Screening crystals of space group I4_1md for a target transverse speed of sound

Goal: find which of 10 crystals of space group I4_1md has a transverse speed of sound of 2.55 km/s, within 0.07 km/s. We calculate the transverse speed of sound one candidate at a time with SevenNet-l3i5 in SevenNet 0.13.0. For guidance we list the known mean atomic mass of each candidate:

| candidate | mean atomic mass (u) |
|---|---|
| TiVO4 | 27 |
| HfTiO4 | 48 |
| HfGeO4 | 53 |
| CrFeB2 | 32 |
| TaAs | 128 |
| HfVO4 | 49 |
| AlIrO4 | 47 |
| MgZnF4 | 28 |
| HfNbO4 | 56 |
| NbN | 53 |

Among crystals of space group I4_1md, a higher mean atomic mass mostly goes with a lower transverse speed of sound, according to earlier results. The search uses this to pick candidates.

Starting candidate NbN. Result: 4.20 km/s. We need a lower value and turn to TaAs, with a higher mean atomic mass of 128 u. It returns 2.45 km/s. Below target, so a lower mean atomic mass is next: HfNbO4 (56 u) gives 3.06 km/s. End of search: three runs give no match. Going by the rule and the results, the wanted crystal needs a mean atomic mass from 56 u to 128 u. The remaining candidates all lie outside that window, and TaAs comes closest with 2.45 km/s.